### Finding a wanted volume per atom among crystals of space group I-4m2

Target: a volume per atom of 25.9 Å³, within 0.8 Å³, among 11 crystals of space group I-4m2. Candidates are computed in turn with PBEsol in the unnamed code.

Already known for all candidates is the mean atomic mass:

| candidate | mean atomic mass (u) |
|---|---|
| ZrTaV4 | 79.3 |
| GeSb2Te2S2 | 90.8 |
| CaCoNiGe2 | 60.6 |
| Sc2Ga2SbN5 | 42.1 |
| GeAs2Te2S2 | 77.4 |
| TiWC | 81.2 |
| ZnCd4Te4Se | 110.4 |
| Nb4CN2 | 58.8 |
| RbLiCuBr4 | 67.9 |
| In2GeTe2S2 | 88.8 |
| Al2InAs2P | 58.3 |

Earlier results for crystals of space group I-4m2 show that a higher mean atomic mass mostly goes with a larger volume per atom, which guides the choice. The first candidate, GeAs2Te2S2, gives 23.9 Å³. To go up, the next choice is TiWC, whose mean atomic mass of 81.2 u is higher. It gives 12.6 Å³. Moving away from the target, TiWC shows that mean atomic mass is not the only factor. The search goes on. Since the result falls short of the target, the next candidate is chosen with a higher mean atomic mass. This is ZnCd4Te4Se, with a mean atomic mass of 110.4 u, and its calculation yields 31.6 Å³. To come down, the next choice is GeSb2Te2S2, whose mean atomic mass of 90.8 u is lower. It gives 27.3 Å³. A straight line through the two latest results reaches the target at a mean atomic mass of about 84.4 u. Next is In2GeTe2S2, the closest left at 88.8 u, giving 25.9 Å³. This is the crystal that was wanted, and the search ends.